# Identification of a crystal with a given formation energy among crystals of space group Immm that contain carbon

The question is which of 10 crystals of space group Immm that contain carbon has a formation energy of −0.9119 eV/atom, within 0.0500 eV/atom. The formation energy is calculated for one candidate at a time with PBEsol in GPAW 26.7.0.

The mean nearest-neighbour distance of each candidate is known from earlier calculations and is listed in the following table.

| candidate | mean nearest-neighbour distance (Å) |
|---|---|
| TaNb2C3 | 2.2151 |
| TiTa2C3 | 2.1864 |
| Ta4WC5 | 2.2049 |
| PbC3O8 | 1.5051 |
| Ta2NbV2C5 | 2.1516 |
| Ta2NbC3 | 2.2163 |
| Hf2TaC3 | 2.2598 |
| Hf2VC3 | 2.2013 |
| Zr2Nb3CN4 | 2.2038 |
| Zn3FeC4 | 1.7599 |

Earlier results for crystals of space group Immm that contain carbon show that those with a larger mean nearest-neighbour distance mostly have a lower formation energy. This guides the choice of the next candidate.

1. The first candidate is Ta4WC5, whose formation energy comes out as −0.5002 eV/atom.
2. The value lies above the target. Choosing a larger mean nearest-neighbour distance, the next candidate is Hf2TaC3 at 2.2598 Å, giving −0.9226 eV/atom.

Since this crystal matches the target of −0.9119 eV/atom, the search concludes with it.